Suppose we need an ionisation energy of 5.058 eV, within 0.080 eV, and have 10 films that contain boron to choose from. Using PBEsol in Quantum ESPRESSO, we calculate the ionisation energy of one candidate after another. Earlier calculations give the band gap of each candidate:

```
candidate        crystal structure    film  band gap (eV)
AlBPN(11-20)                   R3m   9.5 Å            0.9
Mg3BN3(110)                 P4/mmm   8.7 Å            0.5
AlB2N3(11-20)                 P3m1   8.2 Å            2.3
Al2In2BAs5(010)                 Cm   6.0 Å            0.3
Ca3BN3(110)                 P4/mmm  10.0 Å            0.8
GaInBP3(11-20)                P3m1   7.5 Å            0.9
In2BAs3(100)                  Imm2   9.8 Å            0.7
GaB2As3(110)                Cmc2_1  16.1 Å            0.7
Al2B3N5(100)                    C2   6.3 Å            3.3
LiBO2(010)                  P2_1/c   6.6 Å            5.3
```

We can use a trend from earlier results: in films that contain boron, a larger band gap usually comes with a higher ionisation energy.

We start with AlB2N3(11-20). Its ionisation energy comes out as 5.329 eV. Too high. We pick a crystal with a smaller band gap, AlBPN(11-20) (0.9 eV), and get 5.056 eV. This crystal meets the target within the tolerance, and the search ends after two runs.